We seek the biaxial strain in the (0001) plane for which the calculated maximum zone-centre phonon frequency without LO shift of Si3Ge (R3m) equals 498.2 cm⁻¹ within 2.0 cm⁻¹. All runs use Tersoff in LAMMPS. Calculations are available only at the following settings: -2.4, -1.2, 0, +1.2 and +2.4 %.

Starting at 0 %, the calculation gives 517.7 cm⁻¹.

The result exceeds the target, but from one run alone the direction of change is unknown. A second run at -1.2 % gives 532.7 cm⁻¹.

A straight line through the last two runs reaches the target at about +1.6 %. The nearest available setting is +1.2 %, which gives 504.6 cm⁻¹.

Since the last step did not go far enough, the search proceeds to +2.4 %, where the result is 498.7 cm⁻¹.

Since this value is within the tolerance, no further run is needed. In total, the search took four runs.